Which of 13 crystals of space group Imm2 reaches a density of 14.7 g/cm³ within 0.5 g/cm³? I address this with PET-OMat-S calculations in UPET, one candidate after another.

I use the known mean atomic mass of the candidates, given below, to guide the search.

| candidate | mean atomic mass (u) |
|---|---|
| Al4GaSb5 | 79 |
| Co2Ni2PdSi10 | 42 |
| NaLi5S3 | 17 |
| V4Co4N | 50 |
| NiPtMo | 117 |
| NaNO2 | 17 |
| GeC3 | 27 |
| Si3Sn2C | 56 |
| GaIn2AsP2 | 73 |
| TiTa2VO8 | 49 |
| Ga2SbP3 | 59 |
| Ni2PdPt2 | 123 |
| TiTaN2 | 64 |

Since earlier results for crystals of space group Imm2 mostly pair a higher mean atomic mass with a higher density, I use the mean atomic mass to pick which candidate to try.

The first candidate is Si3Sn2C, for which I obtain 4.4 g/cm³.

The value lies below the target, so I select Ni2PdPt2, with a higher mean atomic mass of 123 u. I find 14.8 g/cm³.

This crystal is the one sought, as its value is close enough to 14.7 g/cm³ to meet the tolerance.